### The biaxial strain in the (0001) plane that gives CdZnS2 (P3m1) a chosen volume per atom

The target is a volume per atom of 21.49 Å³ for CdZnS2 (P3m1), within 0.07 Å³. The setting to vary is biaxial strain in the (0001) plane. Each run uses PET-OMat-S+D3(BJ) in UPET 0.3.1. The settings at which a calculation may be performed are restricted to -2.4, -1.2, 0, +1.2 and +2.4 %.

The first result is 22.23 Å³. It comes from the run at 0 %.

So far the result was too high. It is known that stretching a crystal usually gives it more volume. That pointed to -2.4 % as the next setting. The run gave 21.54 Å³. This result is within the tolerance. In total the search used two runs.